Calculations with vdW-DF-C09 in SIESTA were performed for one candidate at a time, to identify which of 12 crystals that contain lanthanum has a density of 7.6 g/cm³ within 0.1 g/cm³. The candidates and their known values of mean atomic mass are given in the table below.

```
candidate             mean atomic mass (u)
LaTaO4 (P2/c)                        63.98
Ca3LaTaAl3O12 (Amm2)                 35.65
La2Mg3Cd5 (Amm2)                     91.28
LaAuGe (P6_3mc)                     136.17
LaIn3 (Cu3Au type)                  120.84
LaBiO3 (R3c)                         79.18
LiLa (CsCl type)                     72.92
LaTa2AlO8 (Cm)                       54.65
Ba2LaTaO6 (R-3)                      69.05
La2Al4Cu3Ag3 (Amm2)                  75.00
La2MoO6 (P-31m)                      52.20
La2Al4Ag3Au3 (Amm2)                 108.36
```

The choice of candidates relied on earlier results for crystals that contain lanthanum, in which the density is mostly higher where the mean atomic mass is higher. First, Ba2LaTaO6 was calculated. The result is 7.2 g/cm³. The result is too low. The next candidate, La2Al4Cu3Ag3, has a higher mean atomic mass (75.00 u) and gives 6.8 g/cm³. Contrary to the expected trend, the result for La2Al4Cu3Ag3 is further from the target. The mean atomic mass is therefore not all that counts. Further candidates were calculated. Since the value falls short of the target, La2Mg3Cd5 was taken next because of its higher mean atomic mass of 91.28 u. The result is 6.0 g/cm³. The result for La2Mg3Cd5 moved away from the target, contrary to the rule of thumb, so the mean atomic mass alone does not determine the outcome. The search was continued. Since the value falls short of the target, LaIn3 was taken next because of its higher mean atomic mass of 120.84 u. The result is 7.6 g/cm³. This crystal is the one sought, and the search ends after four runs.